The task is to find, among 8 crystals with the rock-salt structure, one with a maximum zone-centre phonon frequency without LO shift of 89.71 cm⁻¹, give or take 10.00 cm⁻¹. Each candidate is calculated in turn with AM05 in SIESTA.

The following table shows the bulk modulus of each candidate. These values come from earlier calculations.

```json
[
  {"candidate": "YS", "bulk modulus (GPa)": 101.8},
  {"candidate": "ScN", "bulk modulus (GPa)": 208.3},
  {"candidate": "PbS", "bulk modulus (GPa)": 55.5},
  {"candidate": "TiN", "bulk modulus (GPa)": 298.2},
  {"candidate": "YP", "bulk modulus (GPa)": 89.8},
  {"candidate": "ZrN", "bulk modulus (GPa)": 270.3},
  {"candidate": "HfN", "bulk modulus (GPa)": 285.8},
  {"candidate": "TaC", "bulk modulus (GPa)": 354.0}
]
```

For crystals with the rock-salt structure, the bulk modulus and the maximum zone-centre phonon frequency without LO shift tend to rise together. Earlier results show that a higher bulk modulus mostly means a higher maximum zone-centre phonon frequency without LO shift. The search follows that hint.

1. The first candidate is TiN. Its maximum zone-centre phonon frequency without LO shift comes out at 536.68 cm⁻¹.
2. This is above the target. A candidate with a lower bulk modulus should help, and PbS has one, at 55.5 GPa. Its result is 82.97 cm⁻¹.

The result falls within the tolerance. This is the crystal the search set out to find.